## On the biaxial strain in the (001) plane required for a prescribed minimum direct gap of Mg2SiO4 (spinel)

For Mg2SiO4 (spinel), the biaxial strain in the (001) plane is sought at which the minimum direct gap comes to 5.077 eV, with a tolerance of 0.010 eV. The runs are PBEsol calculations performed in GPAW. The set of settings at which runs are possible is limited to -3, -2, -1 and 0 %.

Starting at -3 %, the calculation returns 5.175 eV.

The search began at an extreme of the available settings. The value obtained there was too high, which leaves only settings on one side. Of these, -2 % is taken next and gives 5.084 eV. The result is within the tolerance, so the search is complete after two runs.